I want to find the biaxial strain in the (100) plane at which TaSbO5 (Pm) has a band gap of 1.24 eV, within 0.03 eV. For this, I run PBE calculations in CP2K. The geometries had been relaxed with LDA before I ran these calculations. My calculations are restricted to the settings -1.6, -0.8, 0, +0.8 and +1.6 %, so I cannot evaluate any value in between.

I begin with a run at 0 % and obtain 1.48 eV.

Too high so far. Since a single point does not tell me the direction, I run at -0.8 % as well and obtain 1.62 eV.

A straight line through the last two runs reaches the target at about +1.37 %. The nearest available setting is +1.6 %, which gives 1.24 eV.

That meets the target of 1.24 eV within the tolerance, and the search ends after three runs.